Identifying a crystal of specified density among crystals of space group R3 that contain oxygen

Calculations with LAK, performed in VASP 6.6.1 for one candidate at a time, are used to find which of 16 crystals of space group R3 that contain oxygen has a density of 5.529 g/cm³ to within 0.090 g/cm³. Known values of the mean atomic mass are listed for each candidate in the table below.

| candidate | mean atomic mass (u) |
|---|---|
| Y2GaInO6 | 45.8 |
| BaSrScSbO6 | 48.8 |
| Li2GeTeO6 | 31.0 |
| BaSrScNbO6 | 45.9 |
| YSc2AlO6 | 30.2 |
| Li2WSnO6 | 41.2 |
| RbKSn8P6O24 | 41.1 |
| Al2GaInO6 | 33.5 |
| Sc2AlBiO6 | 42.2 |
| BaSrScBiO6 | 57.5 |
| Mg2TiGeO6 | 26.5 |
| Sc2AlGaO6 | 28.3 |
| ScAl2InO6 | 31.0 |
| Sc2AlInO6 | 32.8 |
| Mg2HfTiO6 | 37.1 |
| ScAlGaInO6 | 35.2 |

The choice of candidates is guided by earlier results for crystals of space group R3 that contain oxygen, in which a higher mean atomic mass mostly accompanies a higher density.

Mg2TiGeO6 is calculated first. Its density is 4.344 g/cm³. The value is below the target. A higher mean atomic mass is therefore sought, and Li2WSnO6 (41.2 u) is calculated next, giving 6.499 g/cm³. A straight line through the last two results puts the target at a mean atomic mass of about 34.6 u. Of the remaining candidates, ScAlGaInO6 comes closest, at 35.2 u, and gives 5.478 g/cm³. Accordingly, this is the crystal sought, and the search is concluded.